**Adjustment of biaxial strain in the (0001) plane to reach the required minimum direct gap of Sr2IBrCl2 (R3m)**

This memo records a search for the biaxial strain in the (0001) plane at which Sr2IBrCl2 (R3m) has a minimum direct gap of 4.26 eV, within 0.01 eV, using PBEsol in GPAW 26.7.0. The geometries used here come from an earlier relaxation with PBE. Runs are available only at the following settings: 0, +1.2, +2.4 and +3.6 %.

The search starts at 0 %, which gives 4.09 eV. Result of the first run, made at an extreme setting: too low. This leaves settings on one side only. +2.4 % is run next and gives 4.21 eV. The last two runs, joined by a straight line, give an estimate of about +3.4 %. The next run is at +3.6 %, the nearest setting available, and gives 4.26 eV. This satisfies the tolerance, so no further runs are needed. Total: three runs.